Using FLEUR with PBE, we calculate the band gap of 15 crystals that contain magnesium one at a time until one comes within 0.200 eV of 2.788 eV. We used crystal structures relaxed earlier with PBEsol. The candidates and their known mean atomic mass are as follows.

| candidate | mean atomic mass (u) |
|---|---|
| MgSiO3 (R-3) | 20.1 |
| CaMgH4 (I4_1md) | 11.4 |
| Mg2ZnSnO4 (I4mm) | 37.1 |
| MgSnN2 (R3m) | 42.8 |
| MgTaZnRe (F-43m) | 114.2 |
| MgZn3O4 (P3m1) | 35.6 |
| MgInAgSn (F-43m) | 91.4 |
| MgCdHF3 (Cmcm) | 32.5 |
| MgTaNbO6 (P4_2nm) | 43.8 |
| MgPb2SeS2 (P-3m1) | 97.0 |
| Mg2TaBiN4 (I-4m2) | 61.8 |
| LiMgN (P4_2/mmc) | 15.1 |
| Mg6ZnCdO8 (P4/mmm) | 28.2 |
| MgZn2Au (Heusler) | 88.0 |
| MgCd2 (C2/m) | 83.0 |

Earlier results for crystals that contain magnesium show that those with a higher mean atomic mass mostly have a smaller band gap, which helps guide the choice here.

1. The search opens with MgTaZnRe, and its band gap is 0.000 eV.
2. The value falls short, so we move to Mg2TaBiN4, with a lower mean atomic mass of 61.8 u, and obtain 0.000 eV.
3. Too low, so a lower mean atomic mass is called for. The next choice is CaMgH4, at 11.4 u, and it yields 3.166 eV.
4. A straight line through the last two results puts the target at a mean atomic mass of about 17.4 u. Of the remaining candidates, LiMgN (15.1 u) comes closest, and it gives 2.155 eV.

No untried candidate has a mean atomic mass between 11.4 u and 15.1 u, which is where the results so far and the search rule place the wanted crystal. The search therefore ends here without a hit, with CaMgH4 closest at 3.166 eV.